Search for the share of In replaced by Al that gives InP (zinc blende) the wanted density

Here the question is at what share of In replaced by Al the density of InP (zinc blende) comes to 3.38 g/cm³ within 0.10 g/cm³, and it is answered by PBE calculations run in VASP 6.6.1. Runs are restricted to 0, 25, 50, 75 and 100 %.

Starting at 50 %, the calculation yields 3.61 g/cm³. With the result too high and no direction yet known, a second calculation at 100 % gives 2.31 g/cm³. As 50 % and 100 % give results on either side of the target, the search continues at 75 %, which lies between them. The value there is 3.00 g/cm³. For the neighbouring settings 50 % and 75 %, the results lie on either side of 3.38 g/cm³, yet neither is close enough. The search therefore ends without a match. The nearest result, 3.61 g/cm³, belongs to 50 %, and a linear estimate puts the target at about 59 %.